Screening point defects in crystals that contain tin for a set substitution energy

Candidate by candidate, r2SCAN calculations in GPAW 26.7.0 test 10 point defects in crystals that contain tin for a substitution energy within 0.10 eV of 0.78 eV. Earlier work has calculated the change in volume per atom for all candidates. The table lists them.

```
candidate	crystal structure	defect	change in volume (%)
Li2AgSn	F-43m	Mg-doped, cell of 32 atoms	1.399
SnSiO4	P-42_1m	Bi-doped, cell of 24 atoms	3.472
ZrSn3S8	R-3m	Se-doped, cell of 24 atoms	0.942
SnC	zinc blende	Ga-doped, cell of 32 atoms	-1.304
MgCu4Sn	F-43m	In-doped, cell of 24 atoms	1.078
Ge2SnTe3	Cm	Bi-doped, cell of 24 atoms	-0.501
HfGeSn2O8	Immm	In-doped, cell of 24 atoms	1.462
Ba2TiSnO6	Fm-3m	Pb-doped, cell of 40 atoms	1.365
Si3Ge2Sn2C3	P3m1	Sb-doped, cell of 30 atoms	0.581
Ge4SnC	P3m1	Ga-doped, cell of 24 atoms	-2.653
```

In earlier results for point defects in crystals that contain tin, candidates whose change in volume per atom is larger mostly have a substitution energy that is higher. This guides which one the search tries.

The first candidate is Pb-doped Ba2TiSnO6, and its substitution energy comes out at 2.81 eV. Since the value lies above the target, we choose Ga-doped SnC for its smaller change in volume per atom, −1.304 %. Its result is 0.18 eV. A straight line through the last two results puts the target at a change in volume per atom of about −0.695 %. Of the remaining candidates, Bi-doped Ge2SnTe3 comes nearest with −0.501 %, and it gives 0.81 eV. With that, the search finds its crystal and ends.